Selecting from films with (110) faces by surface energy

The task: find one of 9 films with (110) faces whose surface energy is 3.9 J/m², within 0.1 J/m². We calculate candidates one by one with PBEsol in GPAW.

For each candidate, earlier calculations provide the mean nearest-neighbour distance. We list these values below.

```
candidate	crystal structure	film	mean nearest-neighbour distance (Å)
NbWGe4(110)	C2/m	12.4 Å	2.657
NiGe(110)	Pnma	7.2 Å	2.286
TiC(110)	rock salt	7.6 Å	2.099
NiRu(110)	P4/mmm	7.2 Å	2.477
ZrTiSi4(110)	F222	4.3 Å	2.463
Cs2SnCl6(110)	Fm-3m	7.3 Å	2.679
NiW(110)	P4/mmm	9.3 Å	2.546
KCl(110)	rock salt	6.6 Å	3.066
FeRu2Sn(110)	Heusler	6.5 Å	2.584
```

We draw on earlier results for films with (110) faces. In these, a larger mean nearest-neighbour distance mostly means a lower surface energy. That steers the choice.

We start with NiRu(110). The result is 3.0 J/m². Too low. ZrTiSi4(110) has a smaller mean nearest-neighbour distance, 2.463 Å. Its result is 2.0 J/m². ZrTiSi4(110) breaks the rule of thumb. Its result moves away from the target. The mean nearest-neighbour distance alone does not decide. We continue. We need a higher value, so we move to a smaller mean nearest-neighbour distance. TiC(110) has 2.099 Å and gives 4.0 J/m². So this crystal is the one we want. The search ends.